At which share of Mg replaced by Zn does the refractive index of Mg4SiSnO8 (F-43m) reach 2.145, within 0.010? We answered this with calculations using PBEsol in the unnamed plane-wave code. Calculations are available only at 0, 25, 50, 75 and 100 %, so the answer is limited to these settings.

The search began at 0 %, where the value is 1.857.

With the first run at an extreme setting giving too low a value, there was only one way to go, and 50 % was run next, giving 2.010.

From a straight line through the two latest points, the target should lie at about 94 %. The closest setting, 100 %, gives 2.151.

The target, 2.145, is thus reached within the tolerance after three runs, and the search ends.